# Adjusting biaxial strain in the (001) plane to set the mean nearest-neighbour distance of MnRh (CsCl type)

For MnRh (CsCl type), the biaxial strain in the (001) plane giving a mean nearest-neighbour distance of 2.6031 Å, within 0.0010 Å, was sought. The runs used PBEsol in VASP. Runs were available for -2, -1, 0, +1 and +2 %, and only for these.

At 0 %, the starting point, the result was 2.5873 Å. The value so far was too low. Because stretching a crystal usually moves its atoms apart, the next run used +2 %, which gave 2.6034 Å.

With this the target of 2.6031 Å was met within the tolerance, and the search stopped. An interpolation between the runs placed exactly 2.6031 Å near +1.96 %.